Which of these 9 crystals of space group C2 that contain selenium has a band gap of 0.643 eV, within 0.050 eV? The band gap is calculated with PBEsol in Quantum ESPRESSO 7.5, one candidate at a time. The formation energy of each candidate comes from earlier calculations and is collected in the following table.

\begin{tabular}{lr}
\hline
candidate & formation energy (eV/atom) \\
\hline
AuAsP2Se7 & 0.0832 \\
Hg6TeSe3S2 & -0.1692 \\
TiHg4GeSe8 & -0.3400 \\
ZrSnSe2S2 & -0.6548 \\
Al2Cu2SeS3 & -0.7745 \\
Cd2SeS & -0.5880 \\
Cd6TeSe3S2 & -0.5390 \\
In2CuAgTe2Se2 & -0.2803 \\
Zn6TeSe3S2 & -0.6535 \\
\hline
\end{tabular}

In earlier results for crystals of space group C2 that contain selenium, the ones with a higher formation energy mostly had a smaller band gap. This serves as a guide for the search.

Starting with Cd6TeSe3S2, the calculation gives 0.511 eV. That is below the target. Next comes Zn6TeSe3S2, with a lower formation energy of -0.6535 eV/atom, and it gives 1.274 eV. From a straight line through the last two points, the target corresponds to a formation energy of roughly -0.5588 eV/atom. Among the remaining crystals, Cd2SeS with -0.5880 eV/atom comes closest. It gives 0.671 eV. That is close enough to 0.643 eV, which makes this the crystal the search was after.